**Selecting from crystals that contain magnesium by elastic constant C44**

This entry identifies which of 9 crystals that contain magnesium has an elastic constant C44 of 42 GPa, within 1 GPa. It calculates the elastic constant C44 for one candidate at a time with SevenNet-l3i5 in SevenNet 0.13.0. The following table gives the volume per atom of each candidate from earlier calculations.

| candidate | structure | volume per atom (Å³) |
|---|---|---|
| MgSc3O | Pm-3m | 18.043 |
| Mg2Zn3TeSe4 | R3m | 26.218 |
| Mg2ZnCdSe4 | P4/mmm | 21.440 |
| MgHgGeSnO6 | R3 | 11.916 |
| MgZn2CdSe4 | P3m1 | 26.113 |
| MgZn2SeS2 | P3m1 | 22.317 |
| Ca6MgTl | R-3m | 34.635 |
| Sr3MgNb2O9 | P-3m1 | 13.370 |
| SrMg | CsCl type | 36.794 |

In earlier results for crystals that contain magnesium, the elastic constant C44 is mostly lower when the volume per atom is larger. The candidates are chosen with this in mind.

1. MgSc3O comes first and gives 44 GPa.
2. The value is too high, so MgZn2SeS2, with a larger volume per atom of 22.317 Å³, comes next and gives 16 GPa.
3. Since the value lies below the target, the search picks Mg2ZnCdSe4, whose volume per atom of 21.440 Å³ is smaller. It gives 31 GPa.

The search ends without a match. The results so far and the rule that guides the search place the wanted crystal at a volume per atom between 18.043 Å³ and 21.440 Å³, but no untried candidate falls in that range. The closest result belongs to MgSc3O, at 44 GPa.